**Target strain normal to the plane for WAs2 (C2/m) and the biaxial strain in the (001) plane that yields it**

For WAs2 (C2/m), the biaxial strain in the (001) plane is changed until the strain normal to the plane comes to -0.245 %, within 0.060 %. Method: MS-B86bl. Program: VASP. Runs are available only at -1, -0.5, +0.5 and +1 %.

Run 1 at -0.5 % gives 0.333 %. The value so far is too high. Since a crystal that is stretched in a plane usually gets thinner across it, the next setting is +0.5 %. It gives -0.286 %. This meets the target of -0.245 %. No further runs.